Here we search for the biaxial strain in the (001) plane that gives SrF2 (fluorite) a volume per atom of 17.017 Å³, to within 0.020 Å³. The calculations are done with PBE, using VASP. To answer this, we work with a short list of settings: 0, +0.5, +1 and +1.5 %. No other settings can be used for the runs.

The first run, at +1.5 %, gives 17.142 Å³. Let us use what we know from physics. The current value is too high, and stretching a crystal usually gives it more volume. That points us toward +1 %, and the calculation gives 17.029 Å³. This is close enough to the target of 17.017 Å³, so the search ends after two runs.